Finding a target c-axis Drude plasma energy among crystals of space group I4/mmm that contain germanium

Which of 8 crystals of space group I4/mmm that contain germanium has a c-axis Drude plasma energy of 4.9 eV, within 0.1 eV? We calculate the c-axis Drude plasma energy one candidate at a time with PBE in VASP 6.6.1.

We start from the volume per atom of the candidates, which earlier calculations provide and the following table shows.

| candidate | volume per atom (Å³) |
|---|---|
| CaPd2Ge2 | 19.312 |
| MoGe2 | 15.399 |
| LaCo2Ge2 | 17.266 |
| Sc2Ge2B | 19.085 |
| LaNi2Ge2 | 17.638 |
| Ru2Ge3 | 14.905 |
| LaFe2Ge2 | 17.392 |
| LaRu2Ge2 | 19.063 |

For crystals of space group I4/mmm that contain germanium, earlier results link a larger volume per atom mostly to a higher c-axis Drude plasma energy. We pick candidates with this in mind.

The search begins with LaNi2Ge2 and obtains 5.2 eV. The value lies above the target, so the next candidate has a smaller volume per atom: LaCo2Ge2 at 17.266 Å³, giving 4.8 eV. With this the target 4.9 eV is reached, and this crystal is our answer. The search uses two runs.